Goal: find, among 10 crystals that contain nitrogen, one with a degree of spin polarisation near the Fermi level of 25.54 % (±2.00 %). Each candidate is calculated in turn with optB88-vdW in VASP 6.6.1. The crystal structures used here were relaxed with PBEsol first. The mean atomic mass is already known for each candidate:

```
candidate    structure  mean atomic mass (u)
Mn3Co3Ni2N2       Pmmm                    49
AlRuN2           P-4m2                    39
Mn3Co3Ni2N2       P4mm                    49
NbCrCN             R3m                    43
Mn3Co3Ni2N2      P-4m2                    49
Fe2N             P-31m                    42
Mn2Fe2N           Cmmm                    47
VAlN2            P-4m2                    26
VNF               Cmmm                    28
Mn3AlN           Pm-3m                    41
```

Going by past results for crystals that contain nitrogen, those with a higher mean atomic mass mostly show a lower degree of spin polarisation near the Fermi level, and the candidate is chosen accordingly. Mn3Co3Ni2N2 (Pmmm) goes first and gives a degree of spin polarisation near the Fermi level of 11.92 %. As the value fell short of the target, NbCrCN, whose mean atomic mass is lower at 43 u, was calculated next and gave 1.28 %. The result of NbCrCN moved away from the target, so the mean atomic mass is only part of the picture. As the value fell short of the target, AlRuN2, whose mean atomic mass is lower at 39 u, was calculated next and gave 55.56 %. Joining the last two results by a straight line, the target falls at a mean atomic mass of about 41 u. Next is Mn3AlN, at 41 u: 25.31 %. So this one matches 25.54 %, and the search ends here.